Which of 9 films that contain zinc has an ionisation energy of 6.78 eV within 0.10 eV? Ionisation energy is calculated one candidate at a time with HSEsol in VASP 6.6.1. Structures were relaxed beforehand with PBE. Below are the band gaps of all candidates, as calculated earlier.

<table>
<tr><th>candidate</th><th>crystal structure</th><th>film</th><th>band gap (eV)</th></tr>
<tr><td>ZnSnAs2(11-20)</td><td>P3m1</td><td>4.2 Å</td><td>1.93</td></tr>
<tr><td>MgZnSn2O6(0001)</td><td>–</td><td>10 Å, Zn at the surface</td><td>4.07</td></tr>
<tr><td>Na2ZnHgSb2(100)</td><td>–</td><td>9 Å, Hg at the surface</td><td>0.23</td></tr>
<tr><td>Na2ZnSnSb2(100)</td><td>–</td><td>9 Å, Sn at the surface</td><td>0.77</td></tr>
<tr><td>MgZnSeS(11-20)</td><td>P3m1</td><td>6.1 Å</td><td>3.62</td></tr>
<tr><td>HgZnTe2(11-20)</td><td>P3m1</td><td>9.0 Å</td><td>1.83</td></tr>
<tr><td>MgZnO2(11-20)</td><td>R3m</td><td>6.5 Å</td><td>3.56</td></tr>
<tr><td>ZnTe(110)</td><td>zinc blende</td><td>10.9 Å</td><td>2.40</td></tr>
<tr><td>ZnCdTe2(11-20)</td><td>P3m1</td><td>4.5 Å</td><td>3.17</td></tr>
</table>

The search is guided by earlier results for films that contain zinc: where the band gap is larger, the ionisation energy is mostly higher as well.

Na2ZnHgSb2(100) first. Its ionisation energy comes out as 3.70 eV. Below the target, so a larger band gap is tried next. ZnCdTe2(11-20), at 3.17 eV, gives 6.21 eV. A straight line through the last two results gives a band gap of about 3.84 eV. The nearest candidate left, MgZnSeS(11-20) with 3.62 eV, gives 6.73 eV. Match found after three runs: this crystal meets 6.78 eV within tolerance.